Here we look for a biaxial strain in the (110) plane that brings the volume per atom of MnFeCo6 (P4/mmm) to 11.16 Å³. The tolerance is 0.02 Å³. The runs use SevenNet-0 in SevenNet. Pick from -1.6, -0.8, 0, +0.8 and +1.6 %. Those are the only settings we can run.

We start at 0 %. The result is 10.93 Å³. With the value too low, we look to what we know: stretching a crystal usually gives it more volume. This points to +1.6 %, which gives 11.16 Å³. This is close enough to the target of 11.16 Å³, and we stop after two runs.